The aim of this part of the work was to locate the strain along [1-100] under uniaxial stress for which the volume per atom of Sc2O3 (R-3c) equals 11.416 Å³ within a tolerance of 0.008 Å³. The calculations were carried out with PBEsol in the unnamed plane-wave code. Since runs are possible only at -3, -2, -1 and 0 %, the answer is restricted to these values.

The search started from 0 %, which gives a value of 11.507 Å³. It is known that stretching a crystal usually gives it more volume. As the current result was too high, this pointed to -1 % as the next setting, and the run there gave 11.470 Å³. A straight line through the last two results reaches the target at about -2.5 %. The nearest available setting is -2 %, which gives 11.432 Å³. The last step moved the value in the right direction but not far enough, so we continued to -3 %, which gives 11.394 Å³. Between the neighbouring settings -3 % and -2 % the result passes the target of 11.416 Å³, yet neither setting gives a value within the tolerance, so the search concluded without a match. The nearer result belongs to -2 % (11.432 Å³), and interpolating linearly suggests the target would be met at about -2.4 %.